Search among crystals of three elements for a target band gap

This search goes through 8 crystals of three elements to find a band gap of 3.0 eV within 0.1 eV. The calculations use LDA+SOC in the unnamed code, one candidate at a time.

For all candidates, the mean atomic mass is known in advance, as listed below.

| candidate | structure | mean atomic mass (u) |
|---|---|---|
| LiInTe2 | chalcopyrite | 94.24 |
| CsPbBr3 | cubic perovskite | 115.96 |
| RbZnF3 | cubic perovskite | 41.57 |
| BaSnO3 | cubic perovskite | 60.81 |
| TlCdF3 | cubic perovskite | 74.76 |
| CsPbCl3 | cubic perovskite | 89.29 |
| BaZrO3 | cubic perovskite | 55.31 |
| CsPbI3 | cubic perovskite | 144.16 |

Earlier results are available for crystals of three elements. They show that the band gap mostly falls as the mean atomic mass rises, so a higher mean atomic mass points to a smaller band gap. This guides the selection.

Candidate 1 is LiInTe2. Its band gap is 1.1 eV.

Since the value is too low, BaSnO3 is taken next for its lower mean atomic mass of 60.81 u. The result is 0.8 eV.

The value for BaSnO3 went the wrong way. This shows that the mean atomic mass is not the only factor. Since the value is too low, RbZnF3 is taken next for its lower mean atomic mass of 41.57 u. The result is 3.6 eV.

The last two results, joined by a straight line, point to a mean atomic mass of about 45.69 u. BaZrO3 is nearest among those left (55.31 u) and gives 3.1 eV.

The result agrees with the target of 3.0 eV within the tolerance. This crystal is the one looked for.